We run VASP with PBEsol on TaSi2 (I4/mmm) and change the thickness of a film with (001) faces until the density of states at the Fermi level lands on 0.83 states/eV per atom, within 0.03 states/eV per atom. The settings we can actually compute are 4.1, 8.2, 12.3 and 16.3 Å, and that is the full list.

We begin with 16.3 Å, which gives 0.31 states/eV per atom.

Starting at an end of the range, we get a value that is too low. That leaves one direction to search in. 12.3 Å comes next and gives 0.34 states/eV per atom.

That step goes the right way but not far enough, so we push on to 8.2 Å, which gives 0.40 states/eV per atom.

The value moves toward the target without reaching it. We step further to 4.1 Å and get 0.84 states/eV per atom.

That is within the tolerance, so we stop here after four runs.